The task is to find, among 11 crystals of space group R3m that contain nitrogen, one whose minimum direct gap is 4.008 eV within 0.100 eV. Calculations use PBE in ABINIT 10.8.3, one crystal at a time. Structures were relaxed beforehand with PBEsol.

Each candidate's mean atomic mass is known beforehand, as listed below.

| candidate | mean atomic mass (u) |
|---|---|
| AlGaB2N4 | 22 |
| ZnSiN2 | 30 |
| AlBPN | 21 |
| B2PN | 17 |
| Y2GaInN4 | 52 |
| ZrGe2N4 | 42 |
| ScAlB2N4 | 19 |
| AlInB2N4 | 27 |
| Y2ScInN4 | 49 |
| AlBN2 | 16 |
| GaInN2 | 53 |

Earlier results for crystals of space group R3m that contain nitrogen show that those with a higher mean atomic mass mostly have a smaller minimum direct gap. This guides the choice here.

ZnSiN2 is run first and yields 0.737 eV.

That is too low, so a crystal with a lower mean atomic mass is next: AlBN2, at 16 u. It gives 3.973 eV.

This crystal is the one looked for, found after two runs.